Finding the biaxial strain in the (001) plane that gives K2VAgSe4 (Fddd) a target density

For K2VAgSe4 (Fddd), we search for the biaxial strain in the (001) plane that gives a density of 4.146 g/cm³ within 0.008 g/cm³, using PBEsol in VASP. Runs exist only at the following settings: -3, -2, -1 and 0 %.

The first run, at -3 %, gives 4.306 g/cm³. Because the value is too high and stretching a crystal usually lowers its density, the search chooses -2 % next. That run returns 4.251 g/cm³. From a linear estimate through the last two points, the target lies near -0.1 %. We take 0 %, the nearest setting, and get 4.142 g/cm³. This lies within the tolerance, so the search stops.